Goal: find among 11 crystals that contain calcium one with a band gap of 0.876 eV within 0.100 eV. Candidates are calculated one after another using LDA (VWN) in FLEUR MaX-R8.1. Relaxation of the structures preceded these runs and used PBEsol.

Known mean atomic mass of each candidate:

| candidate | structure | mean atomic mass (u) |
|---|---|---|
| SrCaO2 | P4/mmm | 39.92 |
| CaMgMn2Bi4 | Pmm2 | 126.27 |
| CaCuBi | P6_3/mmc | 104.20 |
| CaMgO2 | R-3m | 24.10 |
| Ca3NCl3 | Pm-3m | 34.37 |
| Ca3GeO | Pm-3m | 41.77 |
| CaCdAu2 | Heusler | 136.61 |
| Ca2TiReO6 | Fm-3m | 41.02 |
| Ca2ZnN2 | I4/mmm | 34.71 |
| CaSnO3 | R-3 | 41.36 |
| SrCaO2 | P-6m2 | 39.92 |

The search relies on earlier results for crystals that contain calcium. In these, the band gap is mostly smaller where the mean atomic mass is higher.

The first candidate is CaMgMn2Bi4. Its band gap comes out as 0.000 eV. That is too low. Next comes a crystal with a lower mean atomic mass: CaCuBi, at 104.20 u. It gives 0.000 eV. Too low. So the next pick has a lower mean atomic mass. Ca3GeO, with 41.77 u, gives 0.000 eV. The value is too low, so the search moves to a lower mean atomic mass. Ca3NCl3 has 34.37 u, and its result is 1.303 eV. Linear estimate from the last two results: mean atomic mass of about 36.80 u. Nearest remaining candidate: Ca2ZnN2, 34.71 u. Result: 0.659 eV. Search closed with no hit. Lower bound on mean atomic mass: 34.37 u. Upper bound: 34.71 u. Both come from the results so far and the rule behind the search. The untried candidates all lie outside these bounds. Nearest result: Ca2ZnN2, 0.659 eV.